# Finding the strain along [1-100] under uniaxial stress that gives LiAlO2 (R-3m) a chosen volume per atom

The aim is to find the strain along [1-100] under uniaxial stress that brings the volume per atom of LiAlO2 (R-3m) to 8.07 Å³, to within 0.01 Å³. Calculations use CHGNet 0.3.0+D3(BJ) in the chgnet package. Any run has to use one of 0, +0.8, +1.6 and +2.4 %.

At 0 %, the first result is 8.03 Å³. The value so far is too low. Since stretching a crystal usually gives it more volume, the next run uses +1.6 %, which gives 8.09 Å³. From a straight line through the two latest results, the target should lie near +1.07 %. The closest setting, +0.8 %, gives 8.06 Å³. That is close enough to the target of 8.07 Å³, and the search stops here.